A wanted band gap among crystals of space group I2_12_12_1

Which of 9 crystals of space group I2_12_12_1 has a band gap of 0.338 eV, within 0.060 eV? The band gap is calculated with r2SCAN+D3(BJ) in VASP 6.6.1, one candidate at a time. These values rest on structures relaxed earlier with r2SCAN.

We already have the mean atomic mass for all candidates, as listed here.

| candidate | mean atomic mass (u) |
|---|---|
| MgSnAsP | 62 |
| BeSnTeC | 67 |
| MgGeAsP | 51 |
| MgSiAsP | 40 |
| CdSnBiSb | 140 |
| CdSnAsP | 84 |
| ZnSnSbAs | 95 |
| MgPbAsP | 84 |
| BePbTeC | 89 |

For crystals of space group I2_12_12_1, earlier results suggest that mean atomic mass and band gap move in opposite directions: a higher mean atomic mass usually means a smaller band gap. This is how the candidates are chosen. The first candidate is CdSnBiSb, with a band gap of 0.000 eV. The result is too low. We move to a crystal with a lower mean atomic mass, ZnSnSbAs (95 u), which gives 0.000 eV. Since the value lies below the target, we take CdSnAsP, whose mean atomic mass is lower at 84 u. Its result is 0.356 eV. CdSnAsP comes out at 0.356 eV, close enough to 0.338 eV. In total three runs were needed.